To find the strain along the line at right angles to a shortest lattice vector under uniaxial stress at which AlCuTe2 (single layer) has an electron affinity of 3.70 eV (within 0.03 eV), I ran PW91 calculations in Quantum ESPRESSO 7.5. Runs are restricted to the following settings: 0, +1.5, +3 and +6 %.

The first run is at 0 % and gives 3.61 eV. The first result, taken at the outermost setting, was under the target. The search can only move one way from there, so +3 % followed, giving 3.92 eV. From the last two runs, a linear estimate lands at about +0.9 %. At +1.5 %, the closest setting available, the result is 3.77 eV. There is no setting between 0 % and +1.5 %, and the target of 3.70 eV sits between their results without either being within the tolerance. The closest is +1.5 %, giving 3.77 eV. A linear estimate for the target is about +0.8 %.